The target was a density of states near the Fermi level of 0.48 states/eV per atom, within 0.02 states/eV per atom, among 12 sheets that contain manganese. Each candidate was calculated separately with rev-vdW-DF2 in VASP 6.6.1. The following table gives the mean nearest-neighbour distance of the candidates, as found in earlier calculations.

```
candidate,form,mean nearest-neighbour distance (Å)
MnGe2Se4,single layer,2.5318
Mn2P2Te3S3,2 layers,2.3168
MnInPCl,single layer,2.5412
MnFeCl4,single layer,2.4794
MnGe2Te4,2 layers,2.7529
Mn2TeSe,3 layers,2.4226
MnGa2S4,single layer,2.3174
MnCrP2S6,2 layers,2.1493
MnPSe3,2 layers,2.3217
MnOF,single layer,1.8972
MnNiTe2,4 layers,2.5587
MnFeSe2,4 layers,2.3635
```

The choice of candidates followed earlier results for sheets that contain manganese, in which a larger mean nearest-neighbour distance mostly came with a higher density of states near the Fermi level.

1. The first candidate, MnGe2Se4, gave a density of states near the Fermi level of 0.31 states/eV per atom.
2. The result fell short of the target, and MnGe2Te4, whose mean nearest-neighbour distance was 2.7529 Å, was chosen for its larger mean nearest-neighbour distance. It gave 0.47 states/eV per atom.

This crystal was the one sought, and no further candidates were examined.